We searched 12 crystals that contain phosphorus for one with a transverse speed of sound of 3.43 km/s (within 0.05 km/s). Candidates were calculated one after another with r2SCAN+D3(BJ) in the unnamed plane-wave code. Each candidate's mean atomic mass was available before the search:

| candidate | mean atomic mass (u) |
|---|---|
| Ga4AsP3 (Cm) | 55.8 |
| In4AsP3 (Cm) | 78.4 |
| AlInAsP (P3m1) | 61.9 |
| In2AsP (R3m) | 83.9 |
| Al3Ga2InP6 (P31m) | 43.4 |
| CdSnP2 (I-42d) | 73.3 |
| In6Sb2As3P (P31m) | 99.0 |
| BeCdSn2P4 (I-4) | 60.3 |
| Ta2AsP (Pc) | 116.9 |
| BeSnP2 (I-42d) | 47.4 |
| Al3In3SbAs3P2 (P31m) | 69.5 |
| TiNbPC (P4/mmm) | 45.9 |

Earlier results had shown that, for crystals that contain phosphorus, the mean atomic mass and transverse speed of sound mostly move in opposite directions, a higher mean atomic mass going with a lower transverse speed of sound. This informed the choice.

For AlInAsP, the first candidate, the result was 2.95 km/s.

Too low. The next candidate, TiNbPC, had a lower mean atomic mass of 45.9 u and came out at 4.86 km/s.

A linear estimate gave about 57.9 u for the mean atomic mass. The closest candidate left was Ga4AsP3, with 55.8 u, and it came out at 3.52 km/s.

From a linear estimate through the last two results, the target lay near a mean atomic mass of 56.5 u. Of the candidates left, BeCdSn2P4 came closest with 60.3 u. It gave 3.04 km/s.

The search ended without a match. Based on the results so far and the rule that guided the search, the wanted crystal should have had a mean atomic mass between 55.8 u and 60.3 u, but none of the untried candidates fell in that range. The closest result was that of Ga4AsP3, at 3.52 km/s.